The aim is to find which of 9 crystals of space group P-3m1 that contain fluorine has a shear modulus of 39.3 GPa, within 1.0 GPa, calculating one candidate at a time with PET-MAD-S 1.6 in UPET.

Listed here is formation energy for the candidates, as found in earlier calculations.

| candidate | formation energy (eV/atom) |
|---|---|
| Ca2PbF6 | -3.6912 |
| Li2AgHF2 | -1.5896 |
| SrCa2F6 | -4.2581 |
| Rb4VGaF12 | -3.0889 |
| K3Mg2CdF9 | -3.3049 |
| Rb4TaGaF12 | -3.2699 |
| Ca2MgF6 | -4.0518 |
| Rb4NbGaF12 | -3.2165 |
| Ba2CaF6 | -4.1927 |

For crystals of space group P-3m1 that contain fluorine, earlier results indicate that shear modulus mostly falls where formation energy is higher. The search uses this to pick candidates.

1. Starting with Rb4TaGaF12, the calculation gives 12.5 GPa.
2. Too low. Next is SrCa2F6, whose formation energy of -4.2581 eV/atom is lower, with a result of 39.0 GPa.

Here the result is within the tolerance around the target 39.3 GPa, so this is the crystal sought.